This section describes a search among 11 crystals with the half-Heusler structure for a transverse speed of sound of 2.070 km/s (tolerance 0.080 km/s). Candidates were calculated sequentially with PBEsol in CP2K.

Earlier calculations provide the volume per atom for every candidate. These values are collected in the following table.

```
candidate	volume per atom (Å³)
VCoSi	12.9
LuPdSb	22.6
ScNiSb	18.6
ZnCuP	14.7
TiCoSi	14.0
CaAuAs	23.0
LiZnP	15.4
NbCoSi	14.6
YPtAs	21.4
CaAuSb	25.6
TaCoSi	14.5
```

Earlier results for crystals with the half-Heusler structure show that those with a larger volume per atom mostly have a lower transverse speed of sound, and this trend was used to guide the choice of candidates.

We began with ScNiSb, obtaining a transverse speed of sound of 3.260 km/s.

Since the result is too high, a candidate with a larger volume per atom was selected, namely CaAuSb (25.6 Å³), which gives 2.042 km/s.

This crystal is therefore the one sought, and the search ends here.